## Which share of Se replaced by S gives Ga4Te3Se (P3m1) the volume per atom we want?

I want the volume per atom of Ga4Te3Se (P3m1) to come to 28.38 Å³, within 0.04 Å³, and I search for the share of Se replaced by S that achieves this with PBE+D3(BJ) calculations in the unnamed plane-wave code. Keep in mind that the calculations cover just 0, 33.3, 66.7 and 100 %. Values in between were not computed.

I begin with 100 %, which yields 27.81 Å³. My first run already used a setting at one end of the range, and its value came out too low. That leaves only settings on one side, so I try 33.3 % next. It gives 28.36 Å³. The result lies within the tolerance, so I am done after two runs.